The aim is to find the thickness of a film with (100) faces at which the ionisation energy of Al2O3 (C2/m) comes to 7.03 eV, within 0.01 eV. Calculations with PBEsol in Quantum ESPRESSO are used for this. Runs can be carried out at the following settings only: 5.7, 11.5, 17.2 and 22.9 Å.

The search begins at 11.5 Å, with a result of 6.96 eV. Too low. With one run only, the direction is unclear, and a second run at 22.9 Å is made. It yields 6.82 eV. Since the last step went in the wrong direction, 5.7 Å is tried next. The result is 7.03 eV. This agrees with the target of 7.03 eV within the tolerance. The search stops.